The search covers 16 crystals that contain ruthenium. Density of states near the Fermi level is calculated successively with PBE in GPAW 26.7.0 until a value within 0.040 states/eV per atom of 0.633 states/eV per atom is found. For each candidate, the mean nearest-neighbour distance from earlier calculations is listed below.

<table>
<tr><th>candidate</th><th>mean nearest-neighbour distance (Å)</th></tr>
<tr><td>Al3Co2Ru (P4/mmm)</td><td>2.5132</td></tr>
<tr><td>AgPd2Ru (Heusler)</td><td>2.7467</td></tr>
<tr><td>Al2Ru (P-3m1)</td><td>2.5639</td></tr>
<tr><td>HfNiRuSi2 (I-4m2)</td><td>2.4469</td></tr>
<tr><td>Ni2RuSn (Heusler)</td><td>2.6199</td></tr>
<tr><td>TiAl2Ru2W (Imm2)</td><td>2.6216</td></tr>
<tr><td>Ni2RuSi6 (I4/mmm)</td><td>2.3755</td></tr>
<tr><td>TiNbRu2 (P4/mmm)</td><td>2.6821</td></tr>
<tr><td>NbRu3 (Cu3Au type)</td><td>2.7514</td></tr>
<tr><td>NbRu6Mo (P4/mmm)</td><td>2.7110</td></tr>
<tr><td>ZrRu3 (Cu3Au type)</td><td>2.7954</td></tr>
<tr><td>NiRu (P3m1)</td><td>2.5649</td></tr>
<tr><td>CoRu (P2/m)</td><td>2.5419</td></tr>
<tr><td>RuMo (P4/mmm)</td><td>2.7434</td></tr>
<tr><td>TiRuC (P-62m)</td><td>2.2856</td></tr>
<tr><td>BaSrRu2O6 (Imm2)</td><td>2.1287</td></tr>
</table>

The choice of the next candidate follows a trend seen in earlier results for crystals that contain ruthenium: a larger mean nearest-neighbour distance mostly comes with a higher density of states near the Fermi level.

Candidate 1: ZrRu3, result 1.138 states/eV per atom.

The value is too high. Al2Ru, whose mean nearest-neighbour distance is smaller at 2.5639 Å, is calculated next and gives 0.614 states/eV per atom.

This is the crystal being searched for, and the search ends.